Target: a volume per atom of 13.15 Å³ for Zn3GaNi3Sb (Amm2), within 0.06 Å³. The setting to vary is the pressure. All runs use SevenNet-l3i5 in SevenNet. The search is limited to 0, 4, 8 and 12 GPa. Runs cannot be made at any other setting.

At 0 GPa, the first calculation gives 14.10 Å³.

The value so far is too high. It is known that pressure lowers the volume per atom. The next setting is therefore 4 GPa. It gives 13.68 Å³.

The last two runs suggest, on a straight line, a setting of about 9.0 GPa. The nearest available one is 8 GPa. At 8 GPa, the value is 13.33 Å³.

The target is still ahead in the same direction. The next setting is 12 GPa. It yields 13.03 Å³.

The search ends without a match. The results for 8 GPa and 12 GPa bracket 13.15 Å³. No setting lies between them. Neither is close enough. The best is 12 GPa, which gives 13.03 Å³. A line through both results crosses the target near 10.4 GPa.